The aim is to find the biaxial strain in the (0001) plane at which AlIn2SbAs2 (P3m1) has an in-plane stress of −1.5 GPa, to within 0.2 GPa. Calculations were performed with PET-OMat-S+D3(BJ) using UPET. Results exist for the settings -1.6, -0.8, +0.8 and +1.6 % only. Intermediate settings were not computed.

The first run, at −0.8 %, gives −0.8 GPa. As more stretching needs more tensile stress, and the value obtained so far was too high, the search continued with −1.6 %. The result was −1.6 GPa. This value lies within the tolerance of the target, and the search stops after two runs.